### Determination of the biaxial strain in the (110) plane required for a target Fermi velocity in Mn2Al (I4/mmm)

The Fermi velocity of Mn2Al (I4/mmm) was calculated with Elk at the WC level for several values of the biaxial strain in the (110) plane, until a value of 2.105 ×10⁵ m/s was reached within 0.005 ×10⁵ m/s. The atomic positions and cell parameters had been optimized with r2SCAN before these calculations were performed. Runs can be performed only at the settings -1, -0.5, 0, +0.5 and +1 %, and no intermediate values are accessible.

The first calculation, performed at 0 %, yielded 2.132 ×10⁵ m/s.

The value was too high. To establish the direction of the change, a further run was carried out at −0.5 %, which gave 2.158 ×10⁵ m/s.

A linear estimate based on the last two results places the target near +0.52 %. The closest available setting is +0.5 %, at which 2.107 ×10⁵ m/s was obtained.

The deviation from the target of 2.105 ×10⁵ m/s is smaller than the tolerance, and the search was stopped at this point.